# Locating a target density of states near the Fermi level among films that contain copper

Which of 12 films that contain copper has a density of states near the Fermi level of 1.14 states/eV per atom, within 0.03 states/eV per atom, is determined with LDA in SIESTA, the density of states near the Fermi level being calculated for one candidate at a time.

The mean nearest-neighbour distance of each candidate is known from earlier calculations and is listed below.

```
candidate	crystal structure	film	mean nearest-neighbour distance (Å)
Cu5Ag2(0001)	–	14 Å, Ag at the surface	2.487
NiCu(11-20)	–	7 Å, Cu at the surface	2.355
CoCu(11-20)	WC type	7.4 Å	2.331
CuPd(10-10)	–	9 Å, Cu at the surface	2.479
Cu3Si(100)	–	7 Å, Cu at the surface	2.421
Ga6Cu5Pt4(110)	–	10 Å, Pt at the surface	2.425
Fe3Ni5Cu2(110)	–	9 Å, Cu at the surface	2.396
Mg2TiAl3Cu2(001)	–	14 Å, Ti at the surface	2.526
Cu3Ag3Sb2(100)	–	9 Å, Ag at the surface	2.645
NiCu6(001)	–	8 Å, Cu at the surface	2.429
Ni2Cu5(001)	C2/m	14.9 Å	2.427
Cu3Au3Pb2Sb4(10-10)	–	11 Å, Pb at the surface	2.680
```

For films that contain copper, a larger mean nearest-neighbour distance has mostly been found together with a lower density of states near the Fermi level. The next candidate is chosen on this basis.

As the first candidate, Cu3Au3Pb2Sb4(10-10) is calculated, and its density of states near the Fermi level comes out as 0.35 states/eV per atom.

Too low a value is obtained, so the search moves to a smaller mean nearest-neighbour distance. For Fe3Ni5Cu2(110), with 2.396 Å, the result is 0.82 states/eV per atom.

As the value is too low, CoCu(11-20) is calculated next, its mean nearest-neighbour distance being smaller at 2.331 Å. The result is 1.14 states/eV per atom.

The target value of 1.14 states/eV per atom is reached with this crystal, after three runs in total.